Target: a longitudinal speed of sound of 6.113 km/s, within 0.100 km/s. Candidates: 14 crystals that contain lead. Method: r2SCAN in the unnamed code, one candidate per run. From earlier calculations, the volume per atom is known for each candidate. The values are:

| candidate | volume per atom (Å³) |
|---|---|
| OsPb (P2_13) | 19.086 |
| Sn9Pb3O16 (C222) | 17.630 |
| RuPbO3 (cubic perovskite) | 12.447 |
| RbPbI3 (cubic perovskite) | 50.840 |
| CdCu2PbTeS3 (Cm) | 24.133 |
| CsRbPb2Cl6 (Pmn2_1) | 32.556 |
| WPbO4 (I4_1/amd) | 17.335 |
| Pb4SeS3 (Pm-3m) | 27.445 |
| Pb3SeS2 (P-3m1) | 27.562 |
| Sr2HfPbO6 (Fm-3m) | 14.486 |
| Si7Ge4Pb (Cm) | 22.307 |
| ZnCu2PbSe2S2 (Fmm2) | 22.240 |
| BaTaAlPbO6 (F-43m) | 12.375 |
| GeSnPb2Se4 (P4/mmm) | 27.374 |

Among crystals that contain lead, a larger volume per atom has mostly gone with a lower longitudinal speed of sound in earlier results. The search uses this as a guide. For Pb4SeS3, the first candidate, the longitudinal speed of sound is 3.567 km/s. This is too low, so the next candidate has a smaller volume per atom: BaTaAlPbO6, with 12.375 Å³. It gives 6.088 km/s. The crystal meets the criterion, so no further candidate is needed. Total: two runs.